### Electron affinity of Al2O3 (C2/m) as a function of thickness of a film with (100) faces

We search for the thickness of a film with (100) faces that brings the electron affinity of Al2O3 (C2/m) to 2.705 eV within 0.010 eV, using PBE in CP2K. We relax all structures with PBEsol before these calculations. We can run calculations only at 5.7, 11.5, 17.2 and 22.9 Å.

At 22.9 Å, the first run yields 2.631 eV. The search opens at the extreme end of the range, and the result there is too low. That leaves settings on one side only. We run 11.5 Å next and obtain 2.710 eV. That meets the target of 2.705 eV within the tolerance, and the search stops.